**The share of Ge replaced by Sn required for a prescribed mean nearest-neighbour distance in GeI2 (R-3m)**

This search targets a mean nearest-neighbour distance of 3.05 Å (within 0.01 Å) for GeI2 (R-3m) by varying the share of Ge replaced by Sn. All runs use rVV10 in the unnamed code. The settings available to me were 0, 25, 50, 75 and 100 %, and I have no results in between.

My first run, at 50 %, gives 3.10 Å. Since the result is too high and one run does not indicate the direction, I add a run at 25 %, which gives 3.08 Å.

Since the previous step went the right way but not far enough, the next run is at 0 %. The result is 3.06 Å. This matches the target of 3.05 Å within the tolerance, so I stopped the search after three runs.